Question: which of 15 crystals that contain zirconium has a band gap of 1.50 eV, within 0.20 eV? The band gap is calculated for one candidate at a time, with r2SCAN in GPAW 26.7.0.

Each candidate already has a calculated formation energy. These are:

```
candidate           formation energy (eV/atom)
SrZrAl8 (C2/m)                           -0.16
ZrTaSiGe (Pmm2)                          -0.35
ZrTaWSi6 (P2)                            -0.39
ZrHfTi2N4 (P2/m)                         -1.89
ZrNbW (Imma)                             -0.04
CaZr2PbO6 (I-42m)                        -3.12
ZrSnTeS3 (P2)                            -0.82
Zr4Se5S3 (P1)                            -1.58
ZrVC2 (R-3m)                             -0.72
ZrCdCu2Se4 (I-42m)                       -0.75
ZrNbF6 (Fm-3m)                           -3.20
Zr2HfS6 (P-3m1)                          -1.53
Zr6TiGeO16 (C2)                          -3.46
ZrSiN2O (Cc)                             -1.97
LuZrNO2 (Pmma)                           -2.58
```

Earlier results for crystals that contain zirconium show that those with a higher formation energy mostly have a smaller band gap. This guides the choice.

The first calculation, for ZrHfTi2N4, gives 0.00 eV. The result lies below the target. The next candidate therefore has a lower formation energy: CaZr2PbO6, at -3.12 eV/atom, which gives 3.79 eV. On a linear estimate, the required formation energy is about -2.38 eV/atom. The nearest remaining crystal, LuZrNO2 with -2.58 eV/atom, gives 1.44 eV. LuZrNO2 meets the target with 1.44 eV, after three runs.